## Minimum direct gap among crystals of three elements

The target is a minimum direct gap of 1.173 eV, within 0.100 eV. The candidates are 10 crystals of three elements. They are calculated one after the other with r2SCAN in VASP. The table lists the volume per atom of each candidate from earlier calculations.

| candidate | structure | volume per atom (Å³) |
|---|---|---|
| Li8PtO6 | R-3 | 8.41 |
| InSbO4 | P3_121 | 16.57 |
| Rb2PtCl6 | Fm-3m | 27.49 |
| Cd2PbS3 | P-3m1 | 22.27 |
| LuYO3 | Pnma | 13.54 |
| ThTi2O6 | C2/m | 12.93 |
| HfTiO4 | P-42_1m | 11.41 |
| BiOF | Pbcm | 14.72 |
| ZrHfSe4 | I-4m2 | 26.73 |
| GaCuSe2 | R-3m | 22.72 |

Earlier results for crystals of three elements show that a larger volume per atom mostly goes with a smaller minimum direct gap. This guides the choice among these candidates. For the first candidate, BiOF, the minimum direct gap is 3.632 eV. Above target. We move to a larger volume per atom and calculate ZrHfSe4, at 26.73 Å³. This gives 0.708 eV. Drawing a straight line through the last two points gives a volume per atom near 24.82 Å³. GaCuSe2, at 22.72 Å³, is the nearest remaining choice. It yields 0.834 eV. Below target. We move to a smaller volume per atom and calculate Cd2PbS3, at 22.27 Å³. This gives 1.713 eV. The range from 22.27 Å³ to 22.72 Å³ is where the wanted volume per atom should lie. That range follows from the results so far and the rule that guided the search. It contains no untried candidate. The closest result was 0.834 eV, for GaCuSe2. The search ends here without a match.